This problem asks for the share of Ga replaced by Al that brings the lattice parameter c of Ga5InN6 (Cm) to 7.67 Å, within 0.01 Å. Each run is a PBE+D3(BJ) calculation in CP2K 2026.2. Runs are possible at 40, 60, 80 and 100 %, and at no intermediate or other setting.

Starting at 60 %, the calculation gives 7.63 Å.

As the value falls short of the target and one point gives no direction, a second calculation is carried out at 100 %. It yields 7.53 Å.

A linear estimate from the last two results places the target at about 44 %. The closest setting available, 40 %, gives 7.67 Å.

The result agrees with the target of 7.67 Å within the tolerance, so the search is complete after three runs.